A screen of crystals that contain aluminium for a chosen longitudinal speed of sound

We search 10 crystals that contain aluminium for one with a longitudinal speed of sound of 11.9 km/s, within 0.2 km/s, computing candidates one by one with MEAM in LAMMPS.

Below, every candidate appears with its known mean atomic mass.

```json
[
  {"candidate": "AlN", "structure": "rock salt", "mean atomic mass (u)": 20.49},
  {"candidate": "Al6Co", "structure": "Immm", "mean atomic mass (u)": 31.55},
  {"candidate": "AlPt", "structure": "R-3m", "mean atomic mass (u)": 111.03},
  {"candidate": "AlPt", "structure": "P2_13", "mean atomic mass (u)": 111.03},
  {"candidate": "AlN", "structure": "NiAs type", "mean atomic mass (u)": 20.49},
  {"candidate": "Al2CoNi", "structure": "P2_1", "mean atomic mass (u)": 42.90},
  {"candidate": "AlPd8", "structure": "I4/mmm", "mean atomic mass (u)": 97.59},
  {"candidate": "MgAl", "structure": "WC type", "mean atomic mass (u)": 25.64},
  {"candidate": "AlNi", "structure": "R-3m", "mean atomic mass (u)": 42.84},
  {"candidate": "AlNi", "structure": "P4/mmm", "mean atomic mass (u)": 42.84}
]
```

Earlier results for crystals that contain aluminium show that those with a higher mean atomic mass mostly have a lower longitudinal speed of sound. This guides the choice of candidates. The first candidate is Al6Co, with a longitudinal speed of sound of 6.6 km/s. Since the result falls short, the next pick has a lower mean atomic mass: AlN (rock salt) at 20.49 u, yielding 11.9 km/s. That matches the target of 11.9 km/s, and the search among crystals stops here.